For SiGe3O8 (P2), I searched for the biaxial strain in the (100) plane that brings the volume per atom to 8.84 Å³ ± 0.01 Å³. All runs used PBEsol in VASP. I can only run calculations at the following settings: -2.25, -1.5, -0.75 and 0 %.

I began with a run at −1.5 %, which gave 8.69 Å³. At this point the result is too low. I know that stretching a crystal usually gives it more volume, so the next setting to try is 0 %. It gave 8.84 Å³. The result lies within the tolerance of the target, so no further runs are needed.